This search runs through 11 films with (001) faces, one calculation at a time, until one has a minimum direct gap of 0.75 eV, within 0.10 eV. All calculations use PBEsol in CP2K.

Here is the mean nearest-neighbour distance for each candidate, as found in earlier calculations.

```
candidate,crystal structure,film,mean nearest-neighbour distance (Å)
ZrGeO4(001),I4_1/a,10.5 Å,1.851
HfO2(001),rutile,4.8 Å,1.974
SrS(001),–,"15 Å, Sr at the surface",2.968
PbS(001),rock salt,18.0 Å,2.833
LaNbO4(001),I4_1/a,5.9 Å,1.947
MgF2(001),rutile,10.7 Å,1.957
Cu4Ag2S3(001),–,"8 Å, Ag at the surface",2.305
Cu4Au2S3(001),–,"8 Å, Au at the surface",2.264
Cu2S(001),–,"8 Å, Cu at the surface",2.213
TiO2(001),I4_1/amd,9.6 Å,1.932
Sn3Se2O4(001),–,"8 Å, Se at the surface",2.186
```

For films with (001) faces, earlier results suggest a useful rule: where the mean nearest-neighbour distance is larger, the minimum direct gap is mostly smaller. This helps decide which candidate to try.

For Cu4Ag2S3(001), tried first, the minimum direct gap is 0.57 eV. This is too low, so the next candidate should have a smaller mean nearest-neighbour distance: Cu4Au2S3(001), with 2.264 Å. It gives 0.76 eV. That result lies within the tolerance, which makes this crystal the one being sought. The search ends after two runs.